I searched for the biaxial strain in the (110) plane at which the band gap of PbTe (rock salt) comes to 1.462 eV, with a tolerance of 0.010 eV, running PBE0@PBE in GPAW. The structures were relaxed beforehand with PBE, not with the method used for these values. My runs are limited to -1.5, -1, -0.5 and 0 %, with nothing in between.

At 0 % the first calculation gives 1.667 eV. With the first run placed at one end of the range of settings and its result too high, all remaining candidates lie on a single side. Among them, -0.5 % comes next, and it gives 1.605 eV. The straight line through the last two results hits the target around -1.65 %. The closest setting is -1.5 %, and that gives 1.465 eV. This is close enough to 1.462 eV, so no further runs were needed.